Selecting from crystals of space group Pm-3m by elastic constant C12

Problem: which of the 12 crystals of space group Pm-3m has an elastic constant C12 of 203.6 GPa, to within 4.0 GPa? The elastic constant C12 is calculated with WC in SIESTA, one candidate at a time.

For reference, earlier calculations provide the mean nearest-neighbour distance of every candidate:

```
candidate,mean nearest-neighbour distance (Å)
NbMo3N4,2.1695
Ca3AsN,2.5505
Sn,3.0510
YIn3N4,2.3732
Ti3NbN4,2.1372
LaSc3B,2.6031
Sc3TiN4,2.2009
As,2.7295
Na3SI,2.8608
Sr3SnO,2.7561
Ge,2.6956
Ca3SbN,2.6044
```

In earlier results for crystals of space group Pm-3m, the mean nearest-neighbour distance and elastic constant C12 mostly move in opposite directions, a larger mean nearest-neighbour distance going with a lower elastic constant C12. This shapes the choice.

Candidate 1 is YIn3N4, with an elastic constant C12 of 102.9 GPa. Too low. We therefore take NbMo3N4, whose mean nearest-neighbour distance is smaller (2.1695 Å), and obtain 202.3 GPa. This crystal therefore meets the requirement, which ends the search.